We look for a crystal with a band gap of 4.79 eV, within 0.20 eV. There are 12 crystals that contain boron to choose from. Each candidate is calculated on its own, with r2SCAN in GPAW 26.7.0. The crystal structures were relaxed beforehand with another method, PBEsol.

Below is the mean atomic mass of each candidate. These values are already known.

| candidate | structure | mean atomic mass (u) |
|---|---|---|
| ZnSiB2C | Pmn2_1 | 25.42 |
| AlGa2BP4 | Pm | 37.64 |
| Sc6InB2Sb | P4/mmm | 52.79 |
| Al2GaBN4 | Pm | 23.82 |
| Na2TlBC2 | P-6m2 | 47.53 |
| SrHfB4C4 | P4/m | 35.74 |
| CsBC7 | Amm2 | 25.31 |
| AlGaBAs3 | P3m1 | 55.38 |
| Al6GaBN8 | Pm | 22.16 |
| InBSbP | Pmm2 | 69.59 |
| Al2BAs3 | I-4m2 | 48.26 |
| ScBO3 | R-3c | 20.75 |

We use a trend from earlier results. In crystals that contain boron, a higher mean atomic mass usually comes with a smaller band gap.

Candidate 1 is Na2TlBC2. We get a band gap of 0.00 eV.

This is too low. So we pick a crystal with a lower mean atomic mass: ScBO3, with 20.75 u. It gives 4.88 eV.

This matches the target of 4.79 eV. The search ends here.